The aim of this search is to find the biaxial strain in the (111) plane at which the volume per atom of Tl2SiF6 (Fm-3m) reaches 16.52 Å³, within 0.02 Å³. The question is answered with PBEsol calculations in Quantum ESPRESSO 7.5. It should be kept in mind that the runs are restricted to the settings -3, -2, -1 and 0 %.

The initial run is made at −3 % and gives 16.17 Å³. Stretching a crystal usually gives it more volume, as is known from physics. With the current value too low, this fixes the side on which the next setting lies, and −1 % was therefore run. Its result was 16.41 Å³. A straight line through the last two results reaches the target at about −0.1 %. The nearest available setting is 0 %, which gives 16.52 Å³. With this result the target of 16.52 Å³ is met within the tolerance, and the search ends.